Question: at which pressure does the volume per atom of SrHfAl2O6 (P4/mmm) reach 10.14 Å³, within 0.02 Å³? We answer this with MACE-MPA-0 calculations in MACE. Runs can be done at 0, 1.5, 3 and 6 GPa and nowhere else. Any answer has to come from one of these settings.

We start at 0 GPa. The result is 10.29 Å³. So far the result is too high. From physics, pressure lowers the volume per atom. The next setting is chosen on the side this points to. 3 GPa gives 10.13 Å³. The target is met at 3 GPa, which gives 10.13 Å³. The search took two runs.